We look for the shear strain between [001] and [010] that brings the mean nearest-neighbour distance of W3Si4Ge2 (C2/m) to 2.607 Å, to within 0.001 Å, calculating with SevenNet-0 in SevenNet 0.13.0. Only the settings 0, +1.5, +3 and +4.5 % were available for the calculations.

Our first run is at +1.5 %, and it comes out at 2.614 Å. The value is above the target. With only one run we cannot tell which direction helps, so we try +4.5 % as well, which gives 2.595 Å. Going by a straight line through the last two runs, the target lies at about +2.6 %. So the next run is at +3 %, the nearest possible setting, which gives 2.608 Å. The result is within the tolerance, so the search is complete after three runs in total.